Target: a lattice parameter a of 3.22 Å for Nb (bcc), within 0.01 Å. Setting varied: pressure. Method: PBE in GPAW 26.7.0. The data set covers 0, 4, 8 and 16 GPa and no other settings.

First run: at 0 GPa, 3.31 Å. The last value was too high. It is known that pressure usually shortens the lattice parameters. The next run therefore uses 4 GPa, and the result is 3.28 Å. Moving further in the same direction, we run at 8 GPa. This gives 3.26 Å. By a straight line through the last two points, the target lies at about 16.0 GPa. Nearest setting: 16 GPa. Result: 3.22 Å. The result is within the tolerance, so no further run is needed.